At which pressure does the Fermi velocity of Ni2SbAs (P-6m2) reach 6.06 ×10⁵ m/s, within 0.02 ×10⁵ m/s? Calculations with PBEsol+SOC in the unnamed plane-wave code answer this. No settings other than 0, 2, 4, 6 and 8 GPa are available for runs.

First run at 6 GPa: 5.96 ×10⁵ m/s. The result lies below the target, and a single run gives no direction. The run at 4 GPa gives 5.86 ×10⁵ m/s.

A linear estimate through the last two results gives about 8.0 GPa. Nearest available is 8 GPa: 6.05 ×10⁵ m/s. This meets the target within the tolerance. The search ends after three runs.